This section follows a search for the biaxial strain in the (001) plane that brings the mean nearest-neighbour distance of SiGeO4 (Cmmm) to 1.7995 Å, with a tolerance of 0.0010 Å, based on PBEsol runs in VASP. Runs are available at -1, 0, +1 and +2 % and at no other settings, which means the setting in question can only be one of these.

The initial run is made at 0 % and gives 1.8093 Å. It is known that stretching a crystal usually moves its atoms apart. With the current value too high, this pointed the search toward -1 %, and the run there gave 1.7994 Å. The result is within the tolerance of the target, which concludes the search. An interpolation between the runs places the exact value of 1.7995 Å at roughly -0.99 %.